Which of 8 crystals of two elements has an effective hole mass of 2.480 mₑ, within 0.070 mₑ? The effective hole mass is calculated with r2SCAN in Quantum ESPRESSO, one candidate at a time. The structures used here were relaxed with r2SCAN+D3(BJ) in advance. For each candidate, the band gap from earlier calculations is as follows.

\begin{tabular}{lr}
\hline
candidate & band gap (eV) \\
\hline
SiBr4 (P2\_1/c) & 4.5 \\
WS2 (P6\_3/mmc) & 1.1 \\
HBr (Cmc2\_1) & 5.1 \\
HCl (Cmc2\_1) & 6.4 \\
MoS2 (P6\_3/mmc) & 1.0 \\
BeI2 (Ibam) & 4.6 \\
BeBr2 (Ibam) & 5.9 \\
BeCl2 (Ibam) & 7.1 \\
\hline
\end{tabular}

Earlier results show a pattern for crystals of two elements. Those with a larger band gap mostly also have a larger effective hole mass, which guides the next pick.

First: WS2, with an effective hole mass of 0.668 mₑ. Too low. Next comes BeBr2, with a larger band gap of 5.9 eV, giving 2.426 mₑ. This is the crystal the search was for, and no further candidate is checked.